Task: find the strain along [1-100] under uniaxial stress at which PdTe2 (CdI2 type) has a uniaxial stress of 1.2 GPa, within 0.1 GPa. The runs use MACE-MPA-0 in MACE 0.3.16. The available settings are -2, -1, +1 and +2 %, and no others.

We begin at -2 % and get -1.2 GPa. So far the value is too low. Since more stretching needs more tensile stress, we move to -1 %. The result is -0.6 GPa. A straight line through the last two runs reaches the target at about +2.0 %. The nearest available setting is +2 %. It gives 1.2 GPa. That is close enough. The search took three runs.